A crystal with a maximum zone-centre phonon frequency without LO shift of 214.23 cm⁻¹ (tolerance 30.00 cm⁻¹) is sought among 12 crystals of space group R-3c. Each candidate is calculated in turn, using PBEsol in the unnamed plane-wave code. From earlier calculations, the bulk modulus is available for every candidate. These values are tabulated below.

| candidate | bulk modulus (GPa) |
|---|---|
| LiWO3 | 151.4 |
| Ga2O3 | 219.8 |
| NbAl5 | 111.8 |
| Al2O3 | 242.1 |
| Zr3O2 | 194.0 |
| Ni2CuSn3 | 117.9 |
| MgCO3 | 110.9 |
| NiAu2Sn3 | 101.7 |
| AlGaO3 | 198.7 |
| LiBiO3 | 116.0 |
| AgAu2Sn3 | 85.4 |
| CuPd2Sn3 | 113.3 |

In earlier results for crystals of space group R-3c, the maximum zone-centre phonon frequency without LO shift is mostly higher where the bulk modulus is higher. This was taken as a guide for the search among crystals of space group R-3c. The first candidate is AlGaO3. Its maximum zone-centre phonon frequency without LO shift comes out as 711.08 cm⁻¹. Since the result is too high, Ni2CuSn3 follows, its bulk modulus being lower at 117.9 GPa. It gives 259.31 cm⁻¹. From a straight line through the latest two points, a bulk modulus of about 109.8 GPa is expected. MgCO3 (110.9 GPa) is calculated next: 1443.75 cm⁻¹. Departure from the rule of thumb at MgCO3: the result moved away from the target. More than the bulk modulus is involved. The search is continued. Since the result is too high, AgAu2Sn3 follows, its bulk modulus being lower at 85.4 GPa. It gives 181.66 cm⁻¹. Linear estimate: bulk modulus about 86.1 GPa. The closest remaining candidate is NiAu2Sn3, at 101.7 GPa. Result: 198.66 cm⁻¹. With this result the search ends, since this crystal is the one being looked for.